The task is to identify which of 8 sulfur-doped crystals has a change in volume per atom of 4.726 % within 0.200 %. Candidates are calculated one after another with r2SCAN, using the unnamed code. The candidates are listed below together with their distance to the site's neighbours, taken from earlier calculations.

| candidate | crystal structure | defect | mean distance to neighbours (Å) |
|---|---|---|---|
| InP | rock salt | S-doped, cell of 32 atoms | 2.79 |
| Ba2CuO3 | Immm | S-doped, cell of 30 atoms | 2.27 |
| Ca3GeO | Pm-3m | S-doped, cell of 40 atoms | 2.55 |
| Cd3As2 | P4_2/nmc | S-doped, cell of 40 atoms | 2.85 |
| CaCuO2 | P4/mmm | S-doped, cell of 32 atoms | 2.09 |
| RuO2 | P4_2/mnm | S-doped, cell of 24 atoms | 2.13 |
| Ta2CN | Cmc2_1 | S-doped, cell of 32 atoms | 2.38 |
| Hf2TiN3 | P2_1/m | S-doped, cell of 24 atoms | 2.44 |

Candidates were chosen with reference to earlier results for sulfur-doped crystals, which show that a larger distance to the site's neighbours mostly goes with a smaller change in volume per atom.

The search is started with S-doped Cd3As2, which gives 0.203 %.

As the value falls short of the target, a candidate with a smaller distance to the site's neighbours is chosen, namely S-doped RuO2 (2.13 Å), which yields 3.859 %.

Since the value is too low, the search moves to a smaller distance to the site's neighbours. For S-doped CaCuO2, with 2.09 Å, 4.588 % is obtained.

As this value lies within the tolerance of the target, the search among the crystals was concluded with this candidate.